Here is a search problem. Which of these 11 crystals of space group Imm2 has a maximum zone-centre phonon frequency without LO shift of 241.2 cm⁻¹ to within 20.0 cm⁻¹? We answer it with the unnamed plane-wave code at the r2SCAN level, one candidate after another.

We start from the volume per atom of the candidates, which earlier calculations provide:

```
candidate   volume per atom (Å³)
ZnCdHgSe3                   26.9
Ga5Sb3As2                   26.3
ZnCdHgS3                    23.5
Al2GaB2As5                  18.9
Al2Ga2InP5                  21.4
Ga2InAs3                    24.5
GaIn2Sb3                    33.0
TaNbN2                      10.8
Al2Ga3N5                    11.0
In5SbAs4                    29.8
ZnCdHgTe3                   33.0
```

Earlier results for crystals of space group Imm2 show that those with a larger volume per atom mostly have a lower maximum zone-centre phonon frequency without LO shift. We use this to guide the choice.

First up is ZnCdHgTe3, with a result of 171.2 cm⁻¹. Since the result is too low, In5SbAs4 comes next. Its volume per atom of 29.8 Å³ is smaller. The calculation gives 220.2 cm⁻¹. The last two results define a straight line that meets the target at a volume per atom of around 28.4 Å³. The nearest remaining crystal is ZnCdHgSe3 (26.9 Å³), which gives 202.3 cm⁻¹. This time the rule of thumb failed: ZnCdHgSe3 took us further from the target. The volume per atom alone does not decide the outcome. Being below the target, the result points to a smaller volume per atom. For Ga5Sb3As2 (volume per atom 26.3 Å³), the calculation gave 252.8 cm⁻¹. So this crystal is the one we were looking for.